The question here is at which pressure the band gap of Cs2AgBiBr6 (Fm-3m) reaches 0.78 eV, within 0.01 eV. We answer it with PBEsol calculations in GPAW 26.7.0. The available settings are limited to 0, 1.5, 3 and 6 GPa.

We start at 0 GPa and get 1.07 eV.
The value from the first run, made at one end of the range of settings, is too high. The remaining candidates all lie on one side of it. Taking 3 GPa next, we get 0.91 eV.
From a straight line through the previous two runs, the estimate is about 5.4 GPa. The next run is at 6 GPa, as near to it as we can get, giving 0.78 eV.
That is within the tolerance, so the search ends here.